### Tuning the volume per atom of Zr2TaMoC4 (C2/m) by adjusting the biaxial strain in the (100) plane

Which biaxial strain in the (100) plane gives Zr2TaMoC4 (C2/m) a volume per atom of 12.006 Å³, within 0.050 Å³? To find out, we ran r2SCAN calculations in VASP at several settings. We were able to run the calculations at -3, -1.5, 0, +1.5 and +3 %, and at no other settings.

The first run, at -1.5 %, gives 11.539 Å³. Because stretching a crystal usually gives it more volume, a result that is too low tells us which side of the range to try next. We therefore choose +1.5 % and obtain 12.026 Å³.

The search is therefore complete after two runs. An interpolation between the calculated points places the exact value of 12.006 Å³ near +1.38 %.